For TaNb2B2 (P4/mbm), we look for the biaxial strain in the (001) plane that gives a volume per atom of 13.55 Å³ within 0.04 Å³, using PBE calculations in VASP 6.6.1. Runs are possible only at 0, +1.5, +3 and +4.5 %, and the search therefore stays within this set.

The first run, at 0 %, gives 12.75 Å³. So far the value is too low. We know that stretching a crystal usually gives it more volume. The next run therefore uses +1.5 % and returns 13.02 Å³. A straight line through the last two runs reaches the target at about +4.4 %. The nearest available setting is +4.5 %, and it gives 13.54 Å³. That meets the tolerance, so no further run is needed.